What strain along [100] under uniaxial stress gives ZrTiGe2 (Amm2) the wanted transverse strain

For ZrTiGe2 (Amm2) I look for the strain along [100] under uniaxial stress that brings the transverse strain to −0.670 %, give or take 0.070 %, using PBE in GPAW 26.7.0. Runs are possible at -1.5, -0.75, +0.75 and +1.5 % only, so I have to work with those points.

First run at +0.75 %: −0.323 %.

The value so far is too high. Since a crystal that is stretched in one direction usually shrinks across it, I moved to +1.5 %, which gives −0.643 %. That is inside the tolerance, and I need no further runs.